The task is to pick out, from 9 crystals of space group Amm2, a crystal whose density is 2.204 g/cm³ within 0.400 g/cm³. Candidates are run one after another with PET-OMat-S in UPET.

The mean atomic mass of each candidate is already known:

| candidate | mean atomic mass (u) |
|---|---|
| Ta2WMoN4 | 87.2 |
| Zr2VIr3Si3 | 99.4 |
| Fe3Co5 | 57.8 |
| Ta3CN2 | 97.1 |
| NiCu2Ag3Sn2 | 93.4 |
| Zr3Hf3Al2N2 | 89.1 |
| Ga3InSb3As | 95.5 |
| LiMg14Zr | 27.4 |
| Al8Sb6AsP | 65.8 |

For crystals of space group Amm2, a higher mean atomic mass has mostly gone with a higher density in earlier results. This guides the choice here.

Started with NiCu2Ag3Sn2. Its density comes out at 9.255 g/cm³.

That is above the target. Moved to a lower mean atomic mass with Fe3Co5, at 57.8 u. Result: 8.890 g/cm³.

Result above target. Next candidate LiMg14Zr, whose mean atomic mass of 27.4 u is lower. It gives 2.024 g/cm³.

Match found: this is the crystal that was looked for. Search closed.